MoSeS (P6_3mc): choosing the biaxial strain in the (0001) plane to obtain a given minimum direct gap

At what biaxial strain in the (0001) plane does the minimum direct gap of MoSeS (P6_3mc) come to 1.37 eV, within a tolerance of 0.01 eV? This is settled by calculations at the LDA level in FLEUR. The calculations start from structures that had been relaxed with PBE+D3(BJ). Calculations are, however, available only at 0, +0.75, +1.5 and +2.25 %, so the answer must be drawn from these settings alone.

The first run, at +0.75 %, gives 1.51 eV. As the value is above the target and the direction is not yet known, a second point is taken at 0 %, giving 1.59 eV.

A straight line through the last two runs reaches the target at about +2.06 %. The nearest available setting is +2.25 %, which gives 1.37 eV. This falls within the tolerance, and the search concludes after three runs.